## The Young's modulus of crystals of three elements: a targeted search

The question addressed here is which of 11 crystals of three elements has a Young's modulus of 114.9 GPa, within 9.0 GPa. The Young's modulus is calculated with PBEsol in CP2K 2026.2, one candidate at a time.

The table below gives, for each candidate, the volume per atom from earlier calculations.

```
candidate         structure  volume per atom (Å³)
Al2AsP                  R3m                  22.1
HfWN2                   P-6                  11.3
NiRuSi4              P4/mmm                  14.0
GeSnO4                 Cmmm                  11.2
AlIn2Sb3              P-3m1                  26.9
CdSnO3                  R-3                  13.4
PdPb2O3                Immm                  16.0
CsSrBr3    cubic perovskite                  41.5
TaNbS8                 P422                  18.4
Ti3SnS8                 P-4                  24.7
CsPbI3     cubic perovskite                  50.3
```

In earlier results for crystals of three elements, the volume per atom and the Young's modulus mostly move in opposite directions: a larger volume per atom goes with a lower Young's modulus. This is used to select candidates. For CsSrBr3, the first candidate, the calculated Young's modulus is 23.3 GPa. The result lies below the target. Moving to a smaller volume per atom, the next candidate is AlIn2Sb3, at 26.9 Å³, and it gives 34.8 GPa. With the value too low, TaNbS8 is chosen next for its smaller volume per atom of 18.4 Å³. Its result is 130.3 GPa. A straight line through the last two results puts the target at a volume per atom of about 19.8 Å³. Of the remaining candidates, Al2AsP comes nearest (22.1 Å³), and it gives 106.7 GPa. This identifies the crystal sought, after four runs.